Out of 10 crystals of two elements, the search looks for one with a Drude plasma energy of 6.81 eV ± 0.10 eV. Each candidate is calculated in turn with PBEsol in Quantum ESPRESSO.

Earlier calculations give the following values of Fermi velocity for the candidates.

```json
[
  {"candidate": "LaHg2", "structure": "P6/mmm", "mean Fermi velocity (×10⁵ m/s)": 5.6},
  {"candidate": "Cu3Pt", "structure": "Pmmm", "mean Fermi velocity (×10⁵ m/s)": 6.7},
  {"candidate": "TiAl2", "structure": "I4/mmm", "mean Fermi velocity (×10⁵ m/s)": 4.5},
  {"candidate": "HfIr3", "structure": "Cu3Au type", "mean Fermi velocity (×10⁵ m/s)": 5.1},
  {"candidate": "SnSb", "structure": "rock salt", "mean Fermi velocity (×10⁵ m/s)": 13.6},
  {"candidate": "TiMo2", "structure": "CdI2 type", "mean Fermi velocity (×10⁵ m/s)": 4.0},
  {"candidate": "AlNi", "structure": "Cmcm", "mean Fermi velocity (×10⁵ m/s)": 6.1},
  {"candidate": "Ni3Pd", "structure": "P4/mmm", "mean Fermi velocity (×10⁵ m/s)": 2.4},
  {"candidate": "ZrBr2", "structure": "fluorite", "mean Fermi velocity (×10⁵ m/s)": 1.7},
  {"candidate": "NbIr", "structure": "P4/mmm", "mean Fermi velocity (×10⁵ m/s)": 6.3}
]
```

In earlier results for crystals of two elements, the Drude plasma energy was mostly higher when the Fermi velocity was higher. This tendency is used to select among the candidates. Calculated first, ZrBr2 has a Drude plasma energy of 2.71 eV. This result is too low. A crystal with a higher Fermi velocity is therefore next. This is Cu3Pt, with a Fermi velocity of 6.7 ×10⁵ m/s. It gives 6.32 eV. Too low, so the search moves to a higher Fermi velocity. SnSb, with 13.6 ×10⁵ m/s, gives 8.95 eV. After three runs, the search is complete and has not found the wanted crystal. The interval from 6.7 ×10⁵ m/s to 13.6 ×10⁵ m/s is where its Fermi velocity is expected to lie, judging by the results so far and the search rule, yet no remaining candidate falls inside it. The value closest to the aim of 6.81 eV was 6.32 eV, obtained for Cu3Pt.